At which biaxial strain in the (100) plane does the volume per atom of TaPO5 (C2/c) reach 12.4 Å³, within 0.1 Å³? Calculations with r2SCAN in VASP answer this. Calculations are available only at the following settings: -3.6, -2.4, -1.2 and 0 %.

We start at 0 % and obtain 12.7 Å³. The value so far is too high. Since stretching a crystal usually gives it more volume, the next setting should lie on the side this indicates, so we try −1.2 %. It gives 12.4 Å³. The result lies within the tolerance, so no further runs are needed.